We now use Quantum ESPRESSO 7.5 and PBEsol to find out at what strain along [0001] under uniaxial stress the mean nearest-neighbour distance of In6SbAs5 (P3m1) comes to 2.636 Å, allowing a tolerance of 0.001 Å. Each calculation has to use one of the settings listed here: -3, -2, -1 and 0 %.

We begin at 0 %, which gives 2.647 Å. So far the value is too high. Since stretching a crystal usually moves its atoms apart, the next setting to try is -2 %, which gives 2.628 Å.

The last two runs define a straight line, which crosses the target near -1.2 %. The closest setting on offer is -1 %. It gives 2.637 Å. This lies within the tolerance, so the search is finished after three runs.